**Search for a specific basal-plane lattice thermal conductivity at 300 K among crystals that contain arsenic**

The question is which of 11 crystals that contain arsenic has a basal-plane lattice thermal conductivity at 300 K of 12.2 W/(m K), within 1.0 W/(m K). The basal-plane lattice thermal conductivity at 300 K was calculated for one candidate at a time, with r2SCAN in the unnamed plane-wave code. For each candidate, the Debye temperature from earlier calculations is as follows.

| candidate | structure | elastic Debye temperature (K) |
|---|---|---|
| CdSiAs2 | I-42d | 302 |
| Ga3SbAs2 | I-4m2 | 316 |
| Ga2InSbAs2 | P3m1 | 276 |
| Ga3As2P | I-4m2 | 379 |
| Zn2SiGeAs4 | I-4 | 357 |
| Ga2InAs2P | P3m1 | 327 |
| Al6AsN5 | P31m | 783 |
| In2AsP | P3m1 | 274 |
| CdSnAs2 | I-42d | 234 |
| CdPbAs2 | I-42d | 192 |
| GaAlAs2 | P3m1 | 370 |

As a guide, earlier results for crystals that contain arsenic suggest that a higher Debye temperature usually goes with a higher basal-plane lattice thermal conductivity at 300 K, and candidates are chosen on that basis.

The first candidate is Zn2SiGeAs4, with a calculated basal-plane lattice thermal conductivity at 300 K of 19.4 W/(m K). Since the result is above the target, I chose a crystal with a lower Debye temperature, namely Ga2InSbAs2 (276 K), which gave 12.1 W/(m K). With this result, the crystal sought has been found, after two runs.